The density of crystals of space group P-3m1 that contain nitrogen and the search for a target value

Here, 11 crystals of space group P-3m1 that contain nitrogen are candidates. One of them should have a density of 5.2 g/cm³, within 0.3 g/cm³. The candidates are calculated one by one with MACE-MPA-0, using MACE 0.3.16.

The mean atomic mass is already known for each candidate. It is listed below.

```
candidate	mean atomic mass (u)
HfNb2CN2	67
HfTi2N3	53
Nb6CN2	66
Zr2CN4	36
WMoN2	77
Zr3HfN4	64
Y2ScN3	44
Hf5NbN6	89
Ti3C2N	30
TiTaN2	64
TiVMo6N8	49
```

It has been found for crystals of space group P-3m1 that contain nitrogen that, where the mean atomic mass is higher, the density is mostly higher as well. This guides the search.

First, Zr2CN4 is calculated. The result is 4.6 g/cm³. This is too low. So a crystal with a higher mean atomic mass is taken next: Y2ScN3, with 44 u. It gives 5.3 g/cm³. The search ends with Y2ScN3. Its result, 5.3 g/cm³, meets the target of 5.2 g/cm³. The total is two runs.